This search uses MACE-MPA-0+D3(BJ) in MACE to find out at which share of Hf replaced by Si the density of Hf3GeO8 (C2/m) comes to 7.720 g/cm³, within 0.200 g/cm³. For this, the options are 0, 33.3, 66.7 and 100 %, with nothing outside that list.

We start at 0 %, which gives 8.656 g/cm³. Run one used an extreme setting, and its value was too high. That leaves settings on one side only, and 66.7 % comes next, giving 6.482 g/cm³. The last two runs, joined by a straight line, suggest about 29 %. At 33.3 %, the nearest setting on offer, the result is 7.791 g/cm³. That falls within tolerance, which finishes the search in three runs.